For MoO3 (P2_1/m), the strain along [001] under uniaxial stress is sought at which the transverse strain amounts to -0.149 %, with a tolerance of 0.020 %. Calculations with rVV10 in the unnamed code serve to find it. The settings open to calculation are restricted to -1.5, -0.75, +0.75 and +1.5 %.

A first calculation is made at -0.75 %, giving 0.088 %.

The value obtained so far is too high. Since a crystal that is stretched in one direction usually shrinks across it, the next run is made at +1.5 %, which gives -0.157 %. The deviation from the target of -0.149 % is within the tolerance, so the search stops here, after two runs in all.